The task is to pick out, among 8 crystals of 5 elements, one with a volume per atom of 25.15 Å³, within 1.00 Å³. Each candidate is calculated in turn with MS2 in VASP.

The following table gives the known mean atomic mass for every candidate.

| candidate | structure | mean atomic mass (u) |
|---|---|---|
| BaTiSnPbO6 | F-43m | 60.71 |
| Mg2CdHgSeS3 | Amm2 | 67.10 |
| YSc2AlSi4O14 | C2 | 24.64 |
| MgCdHg2SeS3 | Pm | 89.13 |
| Ca2Cd2SbAsI2 | Fmm2 | 94.43 |
| CsSnIBrCl | Pmmm | 98.77 |
| CsRbNa2Be2F8 | P3 | 31.03 |
| KLaZrTiO6 | I-4 | 41.31 |

For crystals of 5 elements, previous calculations show that those with a higher mean atomic mass usually also have a larger volume per atom, and the search makes use of this trend. The calculation begins with BaTiSnPbO6 and returns 13.06 Å³. The value lies below the target. A higher mean atomic mass is needed, and MgCdHg2SeS3, with 89.13 u, gives 25.76 Å³. This is within the tolerance of the target value, so this crystal is the answer.